The task is to pick from 11 crystals of three elements one whose volume per atom is 16.3 Å³, to within 0.6 Å³. I run PET-OMat-S+D3(BJ) calculations in UPET 0.3.1 for one candidate after another.

The table lists the mean atomic mass, which I already have for all candidates.

| candidate | mean atomic mass (u) |
|---|---|
| GaInAs2 (P-4m2) | 83.6 |
| Bi3Te2S (P-3m1) | 152.4 |
| Mo2Se3S (P3m1) | 76.8 |
| Sn3SeS5 (Cm) | 66.2 |
| Zn2BeS3 (R3m) | 39.3 |
| TiGeO4 (P2_1) | 30.7 |
| SnSeS (Cm) | 76.6 |
| AlBP2 (P-4m2) | 24.9 |
| Al4SeS3 (P3m1) | 35.4 |
| GaInTe2 (P3m1) | 109.9 |
| MgMn2O8 (P-3m1) | 23.8 |

I choose using a trend from earlier results for crystals of three elements: where the mean atomic mass is higher, the volume per atom is mostly larger as well.

The first candidate is SnSeS. Its volume per atom is 24.3 Å³. The result is above the target. Next I try MgMn2O8, whose mean atomic mass is lower (23.8 u), and obtain 14.1 Å³. Linear estimate: a mean atomic mass of about 35.2 u. Among the remaining crystals Al4SeS3 is closest, with 35.4 u, and I find 22.2 Å³. The straight line through the last two results crosses the target at a mean atomic mass of about 27.0 u. I therefore calculate AlBP2 (24.9 u), which gives 15.6 Å³. A straight line through the last two results puts the target at a mean atomic mass of about 26.0 u. Of the crystals left, TiGeO4 comes nearest (30.7 u), and it gives 16.6 Å³. This crystal is the answer, and I need no further candidates.